Which of 12 films with (001) faces that contain germanium has a work function of 4.495 eV, within 0.020 eV? Candidates are calculated one by one with r2SCAN in VASP. Earlier calculations supply mean nearest-neighbour distance for all candidates, listed below.

| candidate | crystal structure | film | mean nearest-neighbour distance (Å) |
|---|---|---|---|
| Ru2SiGe(001) | P2_1 | 4.8 Å | 2.430 |
| BaPtGe(001) | P2_13 | 6.7 Å | 2.614 |
| GeC(001) | rock salt | 15.2 Å | 2.152 |
| HfGe2(001) | Cmcm | 7.5 Å | 2.615 |
| CoGe(001) | P2_13 | 7.0 Å | 2.331 |
| Ni2SiGe(001) | P2_1/m | 17.0 Å | 2.289 |
| TiTa2Si3Ge3(001) | C2 | 13.3 Å | 2.595 |
| RhGe(001) | Pnma | 12.9 Å | 2.449 |
| NiRuSiGe(001) | P2_1 | 4.6 Å | 2.351 |
| NiGe(001) | Pnma | 5.7 Å | 2.323 |
| PtGe2(001) | Pnnm | 4.4 Å | 2.469 |
| HfTa2Ge6(001) | C222 | 20.5 Å | 2.670 |

For films with (001) faces that contain germanium, a larger mean nearest-neighbour distance has mostly gone with a smaller work function in earlier results. That trend steers the selection. Starting point Ni2SiGe(001), result 4.587 eV. This is too high, so a crystal with a larger mean nearest-neighbour distance comes next: NiGe(001), whose mean nearest-neighbour distance is 2.323 Å. It gives 4.485 eV. Target met. This crystal ends the search after two runs.